I wanted to find the share of Zr replaced by Ru at which the maximum gap near the Fermi level of ZrO2 (P2_1/c) reaches 2.100 eV, within 0.080 eV, using HSE06 calculations in the unnamed plane-wave code. Only the settings 0, 6.25, 12.5 and 25 % are open to me for calculations.

Starting point: 0 %, result 5.292 eV. Because the first result was too high at the extreme setting, only one side of the range is left to search. I took 6.25 % next and obtained 2.331 eV. The value moved the right way, but not enough. The next run, at 12.5 %, gave 2.143 eV. The result lies within the tolerance of the target, so no further runs are needed.

All of the runs above are summarized in the following table, in chronological order.

| share replaced (%) | max. gap near the Fermi level (eV) |
|---|---|
| 0 | 5.292 |
| 6.25 | 2.331 |
| 12.5 | 2.143 |